Which of 9 crystals of the Cu3Au type has an elastic constant C11 of 24.7 GPa, within 4.0 GPa? To find out, I calculated the elastic constant C11 with SevenNet-0 in SevenNet 0.13.0 for one candidate after another. For reference, this table shows the mean nearest-neighbour distance of each candidate from earlier calculations.

| candidate | mean nearest-neighbour distance (Å) |
|---|---|
| NiCu3 | 2.539 |
| GaRu3 | 2.703 |
| Li3In | 2.975 |
| Fe3Sn | 2.697 |
| NiAg3 | 2.840 |
| FePd3 | 2.757 |
| VAg3 | 2.900 |
| NiAu3 | 2.849 |
| CoCu3 | 2.553 |

The choice of candidates follows earlier results for crystals of the Cu3Au type: there, those whose mean nearest-neighbour distance is larger mostly have an elastic constant C11 that is lower.

1. The first candidate was FePd3. Its elastic constant C11 came out as 191.7 GPa.
2. Too high. I picked Li3In next, with a larger mean nearest-neighbour distance of 2.975 Å, and obtained 26.9 GPa.

With this result within the tolerance, the search is over after two runs, and this is the crystal I was after.